### Search for a target estimated Vickers hardness among crystals that contain phosphorus

Among 11 crystals that contain phosphorus, one with an estimated Vickers hardness of 3.7 GPa, to within 0.2 GPa, is sought. Each candidate is calculated in turn with PBE in CP2K. The table lists the bulk modulus of each candidate from earlier calculations.

| candidate | bulk modulus (GPa) |
|---|---|
| Ga2InSbP2 (Imm2) | 56.30 |
| Al4P3N (P-43m) | 97.43 |
| GaIn2Sb2P (P3m1) | 44.88 |
| AlInSbP (R3m) | 52.39 |
| AlGaInP3 (Imm2) | 71.51 |
| In2AsP (P3m1) | 53.19 |
| Al4AsP3 (Amm2) | 78.06 |
| GaInP2 (P3m1) | 65.55 |
| Al4AsP3 (P-4m2) | 78.18 |
| Al2InSbP2 (P3m1) | 60.80 |
| GaBPN (P3m1) | 154.70 |

Earlier results for crystals that contain phosphorus show that those with a higher bulk modulus mostly have a higher estimated Vickers hardness. This trend guided the choice of candidates.

In2AsP comes first and gives an estimated Vickers hardness of 4.1 GPa.

The result exceeds the target. AlInSbP, whose bulk modulus is lower at 52.39 GPa, follows and gives 4.4 GPa.

With AlInSbP, the result moves the wrong way despite the rule of thumb, so the bulk modulus does not explain everything. The search proceeds. With the value too high, the next candidate is GaIn2Sb2P, with a lower bulk modulus (44.88 GPa). It yields 3.7 GPa.

The crystal matches the target of 3.7 GPa. The search ends after three runs.